Using PET-OMAD-S+D3(BJ) in UPET, we calculate the Debye temperature of one candidate after another from 12 crystals of four elements until one comes within 20.0 K of 918.2 K.

The candidates, with their known mean atomic mass, are listed in the following table.

\begin{tabular}{lr}
\hline
candidate & mean atomic mass (u) \\
\hline
Mg3Zn2Cd3S8 (Pm) & 49.84 \\
ScAl2GaN4 (R-3m) & 28.08 \\
AlAgSi2N4 (I-4) & 30.88 \\
Y2ScGaN4 (P2/m) & 43.56 \\
Mg5Te2Se2S (Imm2) & 56.67 \\
Cd3TeSeS (Pmm2) & 95.98 \\
AlGaInP3 (P3m1) & 50.74 \\
Al6SbAsP4 (Cm) & 40.21 \\
Sc4AlInN6 (C2/m) & 33.81 \\
Zn2SiGeP4 (I-4) & 44.42 \\
Al4Ga2AsP5 (Cm) & 39.76 \\
Ga3SbAsP (Imm2) & 72.80 \\
\hline
\end{tabular}

Earlier results for crystals of four elements show that those with a higher mean atomic mass mostly have a lower Debye temperature. This guides the choice of the next candidate.

We start with Sc4AlInN6. Its Debye temperature is 779.8 K. Since the value falls short of the target, the next candidate should have a lower mean atomic mass. This is ScAl2GaN4, at 28.08 u, which yields 916.6 K. This is the crystal that was sought, so the search stops after two runs.